Goal: find the pressure at which the lattice parameter c of Ca2LiLaTi4O12 (I4/mmm) reaches 15.260 Å, within 0.020 Å. Calculations with LDA in VASP 6.6.1 answer this. Runs are possible only at 0, 4, 8 and 16 GPa.

First run at 4 GPa gives 15.178 Å. Next run: 0 GPa, chosen because the value is too low and pressure usually shortens the lattice parameters. It gives 15.273 Å. This is within the tolerance, so the search ends.